Calculations with SevenNet-0 in SevenNet were run one candidate at a time to find which of 13 crystals that contain aluminium had a formation energy of -0.61 eV/atom, within 0.09 eV/atom.

The volume per atom of each candidate was already known from earlier calculations and is listed below.

```
candidate             volume per atom (Å³)
Al2Ru (P4/mmm)                        16.7
AlCuRh (Pmmm)                         16.1
AlGaO3 (R3c)                           9.4
Al3GaO6 (R3)                           9.1
Al4Ni3Pt (Cmmm)                       12.7
AlAu2PbO4 (P-6m2)                     14.2
Sc4AlN5 (C2/m)                        10.9
Al3CuPt (P3m1)                        15.7
Al7GaN8 (Pmm2)                        10.8
AlGa2As2P (Pm)                        22.7
AlIn3Bi2P2 (P1)                       30.9
Y2Sc4Al3InN10 (C2/m)                  11.5
AlGa2Co3 (I4/mmm)                     11.9
```

Among crystals that contain aluminium, earlier results indicated that the formation energy was mostly higher where the volume per atom was larger. The search was guided by this.

The search began with Al7GaN8. Its formation energy was calculated as -1.33 eV/atom. That was too low, so a crystal with a larger volume per atom came next: AlCuRh, whose volume per atom was 16.1 Å³. It gave -0.32 eV/atom. A straight line through the last two results put the target at a volume per atom of about 14.6 Å³. Of the candidates left, AlAu2PbO4 came nearest, at 14.2 Å³, and it gave -1.10 eV/atom. Drawing a straight line through the last two results gave a volume per atom of about 15.4 Å³ for the target. We chose Al3CuPt, whose volume per atom of 15.7 Å³ was nearest among those left, and obtained -0.63 eV/atom. This was the crystal we had been looking for, and the search ended there.